Among 10 crystals of space group I-4m2 that contain tin, we look for a crystal whose elastic constant C13 equals 50.53 GPa within 2.00 GPa. Each candidate is calculated in turn with PET-OMAD-S in UPET. Earlier calculations report the mean nearest-neighbour distance of all candidates, and the table below summarises these values.

```
candidate  mean nearest-neighbour distance (Å)
Si2Ge2SnC                                 2.24
GeSn3C2                                   2.28
Si3Sn2C                                   2.29
Si4Ge5Sn                                  2.43
SiGe4Sn                                   2.47
Nb2Ge2SnC                                 2.35
Ge5Sn                                     2.50
Ge2Sn3C                                   2.45
AlSnBrN2                                  2.03
Ge2SnPb2C                                 2.51
```

For crystals of space group I-4m2 that contain tin, earlier results link a larger mean nearest-neighbour distance to a lower elastic constant C13 in most cases, which directs the search.

A first calculation for GeSn3C2 gives 70.54 GPa. This is too high, so we turn to a crystal with a larger mean nearest-neighbour distance: Si4Ge5Sn, with 2.43 Å, gives 50.56 GPa. This crystal therefore matches the target of 50.53 GPa, and the search stops after two runs.